**Screening crystals with the rock-salt structure for a target maximum zone-centre phonon frequency without LO shift**

Which of 10 crystals with the rock-salt structure has a maximum zone-centre phonon frequency without LO shift of 525.21 cm⁻¹, within 10.00 cm⁻¹? We calculated the maximum zone-centre phonon frequency without LO shift with RPBE in VASP, one candidate at a time.

Earlier calculations provide the volume per atom for all candidates, as summarised below.

```
candidate  volume per atom (Å³)
TaP                      16.468
ScBi                     28.388
TiN                       9.776
ScSb                     26.322
HfC                      12.749
HfN                      11.854
VC                        9.137
TaB                      12.340
ZrN                      12.322
TaC                      11.368
```

Among crystals with the rock-salt structure, a larger volume per atom has mostly been found together with a lower maximum zone-centre phonon frequency without LO shift in earlier results, and the selection of candidates was guided accordingly.

The search started with ZrN, whose maximum zone-centre phonon frequency without LO shift comes out as 463.91 cm⁻¹.

Since the result is too low, TiN, whose volume per atom is smaller at 9.776 Å³, was calculated next, giving 487.27 cm⁻¹.

With the value below the target, the search moved to VC, a crystal with a smaller volume per atom (9.137 Å³), which gives 524.97 cm⁻¹.

As this value matches the target within the tolerance, the search ends with this crystal, after three runs in total.